### Searching among crystals of three elements for a target minimum direct gap

For a set of 13 crystals of three elements, the task is to find one with a minimum direct gap of 1.6 eV, within 0.1 eV. Candidates are calculated one by one with SCAN in VASP 6.6.1. All structures used here had first been relaxed with rev-vdW-DF2.

Each candidate's mean atomic mass is known in advance and is given in the following table.

| candidate | mean atomic mass (u) |
|---|---|
| GeSnO2 (Pmc2_1) | 55.8 |
| W2SeS3 (P3m1) | 90.5 |
| WMoTe4 (C2/m) | 131.7 |
| WMoO6 (Pm) | 47.0 |
| CrMoO6 (Amm2) | 30.5 |
| MgGeO2 (P4mm) | 32.2 |
| Bi2Te2Se (R3m) | 150.4 |
| GeSnSe2 (Pmc2_1) | 87.3 |
| Bi2Te2Se (R-3m) | 150.4 |
| MgSn3O4 (P4mm) | 55.6 |
| Zr3Se2S4 (P3m1) | 62.2 |
| W3MoS8 (Imm2) | 75.3 |
| GeSnS2 (Pmc2_1) | 63.9 |

The choice was guided by earlier results for crystals of three elements, among which those with a higher mean atomic mass mostly have a smaller minimum direct gap.

Bi2Te2Se (R3m) is calculated first, with a result of 0.4 eV.

The value lies below the target. The next candidate, GeSnSe2, has a lower mean atomic mass of 87.3 u and gives 1.1 eV.

A straight line through the last two results suggests a mean atomic mass near 42.2 u. Of those remaining, WMoO6 (47.0 u) is closest, and it gives 2.6 eV.

The last two results give a linear estimate of about 73.9 u for the mean atomic mass. Among the candidates left, W3MoS8 is closest with 75.3 u, and its result is 1.6 eV.

This crystal meets the target within the tolerance, which ended the search after four runs.